The task is to find the biaxial strain in the (0001) plane that puts the minimum direct gap of WMoSeS3 (R3m) at 0.479 eV, with a tolerance of 0.030 eV. We calculate with GFN1-xTB, using tblite. Before these calculations, the structures had been relaxed with rev-vdW-DF2. The available settings are -3, -1.5, 0, +1.5 and +3 %. There are no runs at any other setting.

The first run is at 0 % and gives 0.614 eV. That is too high, and one run does not tell us which way to go. So a second run at +3 %: it gives 0.375 eV. On a straight line through the last two results, the target sits at about +1.7 %. At +1.5 %, the nearest setting, we get 0.481 eV. That is close enough to 0.479 eV, within the tolerance, so the search ends after three runs.

The table below repeats each run from the text above, in chronological order.

```
strain (%)  minimum direct gap (eV)
0                             0.614
3                             0.375
1.5                           0.481
```